For FeNi3Pt4 (P-4m2), we look for the share of Ni replaced by Co that gives a net spin moment per atom of 1.039 μB within 0.020 μB. Each run is a calculation with PBE in VASP. Each run must use one of the following settings: 0, 16.7, 66.7, 83.3 and 100 %.

Starting at 16.7 %, the value comes out as 0.808 μB. Too low so far. To find out which way the value moves, we try 83.3 % and obtain 1.108 μB. From the last two runs, a linear estimate gives about 68 %. The next run is made at 66.7 %, the setting closest to it, with the result 1.045 μB. Since this is within the tolerance, the search is complete.